We seek the biaxial strain in the (001) plane at which the mean nearest-neighbour distance of Sr2NbRuO6 (I4/m) equals 2.122 Å to within 0.001 Å. The calculations use r2SCAN as implemented in VASP. Runs are limited to -1.6, -0.8, 0, +0.8 and +1.6 %, and no intermediate settings are available.

A first calculation is made at +1.6 % and gives 2.126 Å.
So far the value is too high. It is known that stretching a crystal usually moves its atoms apart. The search therefore moves to 0 %, which gives 2.118 Å.
A straight line through the last two runs reaches the target at about +0.80 %. The nearest available setting is +0.8 %, which gives 2.122 Å.
The target value is thus reached within the tolerance, and the search ends at this point.

The runs described above are listed in the table below in the order in which they were carried out.

```
strain (%),mean nearest-neighbour distance (Å)
1.6,2.126
0,2.118
0.8,2.122
```